# Biaxial strain in the (0001) plane required for a target strain normal to the plane in ReW3Se4S4 (P3m1)

Target: a strain normal to the plane of -1.072 % for ReW3Se4S4 (P3m1), within 0.100 %. Variable: biaxial strain in the (0001) plane. Method: r2SCAN+D3(BJ) in VASP. The available settings are limited to -2, -1, +1 and +2 %.

Run 1 at -2 % yields 1.337 %. A crystal that is stretched in a plane usually gets thinner across it. With the value too high, the next run uses +1 % and gives -0.586 %. A straight line through the last two runs reaches the target at about +1.8 %. The nearest available setting, +2 %, gives -1.073 %. This is within tolerance. The search ends.